This search goes through 8 crystals that contain copper one at a time, calculating the formation energy with PBEsol in Quantum ESPRESSO 7.5, until one reaches -0.65 eV/atom within 0.02 eV/atom. The mean nearest-neighbour distance of each candidate is already known from earlier calculations:

| candidate | mean nearest-neighbour distance (Å) |
|---|---|
| Cu2AuSn (Cmcm) | 2.68 |
| AlNiCu (half-Heusler) | 2.38 |
| Cu2SeSO8 (Amm2) | 1.64 |
| TaCuS3 (Amm2) | 2.32 |
| Ta2CuRu (I4/mmm) | 2.74 |
| Ti4AlCu3 (I4/mmm) | 2.70 |
| RbCu3S2 (C2/m) | 2.42 |
| AlNi6Cu (P4/mmm) | 2.47 |

Going by earlier results for crystals that contain copper, candidates with a larger mean nearest-neighbour distance should mostly have a higher formation energy, so the choice is made on that basis.

1. For AlNiCu, the first candidate, the formation energy is 0.05 eV/atom.
2. The value is too high, so the next candidate, Cu2SeSO8, has a smaller mean nearest-neighbour distance (1.64 Å). It yields -0.85 eV/atom.
3. The value is too low, so the next candidate, TaCuS3, has a larger mean nearest-neighbour distance (2.32 Å). It yields -0.51 eV/atom.

The closest result was -0.51 eV/atom, obtained for TaCuS3. That is not close enough, as the results and the guiding rule indicate a mean nearest-neighbour distance between 1.64 Å and 2.32 Å, and no candidate left untried lies in that range. The search therefore closes without a result.